### Finding the share of Sr replaced by Ca that gives Sr2AsH (P4/mmm) a chosen volume per atom

The question here is at which share of Sr replaced by Ca the volume per atom of Sr2AsH (P4/mmm) reaches 21.85 Å³, within 0.20 Å³. We answer it with calculations using MACE-MPA-0 in MACE. Calculations are available only at the following settings: 0, 25, 50, 75 and 100 %.

We start at 0 %, which gives 26.30 Å³. With the first run at the edge of the range and its value too high, there is just one direction left. We continue with 25 % and obtain 25.20 Å³. The step helped but did not reach the target, so we continue in the same direction to 50 %. The result is 24.06 Å³. Drawing a straight line through the last two results, we expect the target at about 98 %. The run at 100 %, the nearest setting we can use, gives 21.91 Å³. Since this is within the tolerance, the search is complete.

The table below lists every run described above, in the order in which it was made.

```
share replaced (%)  volume per atom (Å³)
0                                  26.30
25                                 25.20
50                                 24.06
100                                21.91
```